Finding the pressure that gives LaPb3 (Cu3Au type) a chosen volume per atom

The aim is to find the pressure that brings the volume per atom of LaPb3 (Cu3Au type) to 27.7 Å³, to within 0.2 Å³. Calculations use PET-OMAD-S in UPET. The available settings are 0, 2, 4 and 8 GPa, and runs are limited to these.

Starting at 0 GPa, the calculation yields 29.5 Å³. It is known that pressure lowers the volume per atom. As the current value is too high, the search moves to 4 GPa and obtains 27.4 Å³.

Next comes 2 GPa, between 0 GPa and 4 GPa, where the target lies. It gives 28.3 Å³. Closest to 27.7 Å³ is 4 GPa, with 27.4 Å³, but it still lies outside the tolerance, as does its neighbour in the pair 2 GPa and 4 GPa. The target lies between their results. Drawing a straight line between them, it would be met at about 3.3 GPa.